Here I looked for the biaxial strain in the (001) plane that gives TiO2 (P4_2/mnm) a density of 4.307 g/cm³, allowing a deviation of 0.010 g/cm³. All runs used PBEsol in VASP 6.6.1. Keep in mind that we can only run the calculations at -3, -2, -1 and 0 %, so the answer has to be one of those settings.

The first run, at 0 %, gives 4.271 g/cm³. The current result is too low, and stretching a crystal usually lowers its density. Putting those two together, the next setting to try was -1 %. It gave 4.328 g/cm³. Between -1 % and 0 % there is no setting left to try, and neither result is within the tolerance of the target. The target, 4.307 g/cm³, lies between them. The nearest result is that of -1 %, 4.328 g/cm³, and a linear interpolation puts the crossing at about -0.6 %.